## Matching a desired mean nearest-neighbour distance within crystals that contain germanium

The aim is to find, among 13 crystals that contain germanium, a crystal whose mean nearest-neighbour distance is 2.413 Å within 0.030 Å. Each candidate is calculated in turn with PBE+D3(BJ) in VASP 6.6.1.

The mean atomic mass of each candidate is already known and is listed below.

| candidate | structure | mean atomic mass (u) |
|---|---|---|
| GeO2 | rutile | 34.9 |
| HfGeTe4 | Cmc2_1 | 126.9 |
| Ge2SeS3 | P3m1 | 53.4 |
| GeO2 | I4/m | 34.9 |
| CdGeI4 | Pm | 115.4 |
| GeSn3Se7S | Pm | 84.5 |
| GeSnO4 | Cmmm | 42.6 |
| ZrGe2SnSe8 | Pmm2 | 82.2 |
| GeO2 | P3_221 | 34.9 |
| GaTlGe2Te2 | R3m | 112.4 |
| GeSnSe2S2 | P-3m1 | 68.9 |
| Ni2Ir3Si3Ge2 | Cmmm | 92.4 |
| Hg2GeSnO5 | P3m1 | 74.7 |

Earlier results are available for crystals that contain germanium. They show that the mean nearest-neighbour distance mostly rises with the mean atomic mass, so a higher mean atomic mass points to a larger mean nearest-neighbour distance. This guides the selection.

1. The first candidate is GaTlGe2Te2, with a mean nearest-neighbour distance of 2.614 Å.
2. Since the value is too high, Ni2Ir3Si3Ge2 is taken next for its lower mean atomic mass of 92.4 u. The result is 2.414 Å.

The result agrees with the target of 2.413 Å within the tolerance. This crystal is the one looked for.